Which of 10 crystals of space group R3m has a density of 9.4 g/cm³, within 0.3 g/cm³? The candidates were calculated one at a time with PBEsol in the unnamed plane-wave code to answer this. The candidates are listed below together with their mean atomic mass, known in advance.

| candidate | mean atomic mass (u) |
|---|---|
| K2BrClO6 | 28.95 |
| CaInAsSe | 77.20 |
| MnFeSeS | 55.45 |
| Si3GePbC5 | 42.41 |
| HfTiC | 79.46 |
| Ta3AlCo8 | 86.77 |
| Al2AsP | 39.96 |
| ZnAlAsSe | 61.56 |
| Tl3SbS3 | 118.73 |
| CoNi3Cu4 | 61.15 |

For crystals of space group R3m, previous results indicate that the density is mostly higher when the mean atomic mass is higher, and the search made use of this.

The first candidate is MnFeSeS, whose density comes out as 6.4 g/cm³. Being too low, the result leads to HfTiC, a candidate with a higher mean atomic mass of 79.46 u. Its calculation gives 9.2 g/cm³. That matches 9.4 g/cm³ within the tolerance, so this crystal is the one being looked for.